This report tracks a search among 11 crystals that contain magnesium for a minimum direct gap of 10.175 eV within 0.300 eV, using G0W0@PBE in VASP 6.6.1, one candidate per run. The crystal structures were relaxed beforehand with PBEsol. Each candidate's mean atomic mass is known beforehand:

| candidate | mean atomic mass (u) |
|---|---|
| Mg3TeSeS (P3m1) | 52 |
| Na2MgF4 (I4/mmm) | 21 |
| MgZnW2O8 (P2) | 49 |
| CaMgF4 (P4/mmm) | 23 |
| SrMgS2 (R-3m) | 44 |
| Mg3HgSe4 (P-43m) | 74 |
| Mg2FeH6 (Fm-3m) | 12 |
| MgInSe2I (P2/m) | 85 |
| MgTe (NiAs type) | 76 |
| MgCdSn2O6 (R3) | 47 |
| MgZnO2 (Pmmn) | 30 |

Earlier results show that for crystals that contain magnesium the mean atomic mass and the minimum direct gap mostly move in opposite directions: a higher mean atomic mass, a smaller minimum direct gap. The choice follows this rule.

We start with MgTe. Its minimum direct gap comes out as 3.018 eV.

This is too low, so next is a crystal with a lower mean atomic mass: Na2MgF4, with 21 u. It gives 10.324 eV.

That matches the target of 10.175 eV, so this crystal is the one sought. The search ends after two runs.